Here the question is which of 11 crystals that contain carbon reaches a density of 5.888 g/cm³, give or take 0.200 g/cm³. The density is computed for one candidate at a time, with rev-vdW-DF2 in Quantum ESPRESSO 7.5.

We already have the mean atomic mass for each crystal, as follows.

| candidate | structure | mean atomic mass (u) |
|---|---|---|
| Si7GeC6 | R3m | 24.4 |
| TaSiSnC | R3m | 84.9 |
| SnGeSiC | R3m | 57.9 |
| Si4GeC3 | P6_3mc | 27.6 |
| SiC | zinc blende | 20.0 |
| Ga4C | P-43m | 58.2 |
| Ge3Sn2Pb4C3 | P3m1 | 110.0 |
| Si4Ge2PbC3 | R3m | 50.1 |
| Ti2Te2C | I4/mmm | 72.6 |
| GePbTeC | R3m | 104.9 |
| BaPbC2S2N2Cl2 | Pm | 53.2 |

The choice is guided by earlier results for crystals that contain carbon, in which a higher mean atomic mass mostly goes with a higher density.

Starting with SiC, we obtain 3.172 g/cm³. The value is too low. Ga4C, whose mean atomic mass is higher at 58.2 u, comes next and gives 5.900 g/cm³. The result is within the tolerance, so this is the crystal we were looking for.